Using PBE in VASP, I search for the strain along [11-20] under uniaxial stress that gives AlN (wurtzite) a maximum zone-centre phonon frequency without LO shift of 704.8 cm⁻¹, with a tolerance of 0.4 cm⁻¹. The workflow only runs at a fixed set of settings, so I can choose among -1, 0, +1 and +2 % and no other values.

The run at −1 % comes first and gives 710.4 cm⁻¹. Because the first run, at the end of the range, gave a value that was too high, I could only move in one direction. I chose 0 % and obtained 707.5 cm⁻¹. The straight line through the last two results crosses the target at about +0.9 %. At the nearest setting, +1 %, I get 704.8 cm⁻¹. This result is close enough to the target of 704.8 cm⁻¹, and I end the search after three runs.